In this exercise, the Young's modulus of 10 crystals of space group P-3m1 is calculated candidate by candidate with PBEsol in Quantum ESPRESSO 7.5, until one is found at 36.64 GPa within 6.00 GPa. For each candidate, the volume per atom has already been calculated. The table gives these values.

| candidate | volume per atom (Å³) |
|---|---|
| Ba2SrHg3 | 32.901 |
| Al3NiRu2 | 12.667 |
| MgCd2F6 | 12.115 |
| Mg3P2 | 19.212 |
| Rb2PdC2 | 25.761 |
| CaMg2N2 | 13.007 |
| Y3Ag2Ir | 21.518 |
| GaInCu2O4 | 12.211 |
| Y3AgIr2 | 20.307 |
| CsRbI2 | 51.890 |

Since earlier results for crystals of space group P-3m1 show that a larger volume per atom mostly accompanies a lower Young's modulus, we let the volume per atom guide the choice.

For Y3AgIr2, the first candidate, the Young's modulus is found to be 119.11 GPa. The value lies above the target, which points to a crystal with a larger volume per atom. For Rb2PdC2, with 25.761 Å³, the result is 39.32 GPa. The value is within the tolerance of the target, and this crystal is the one sought.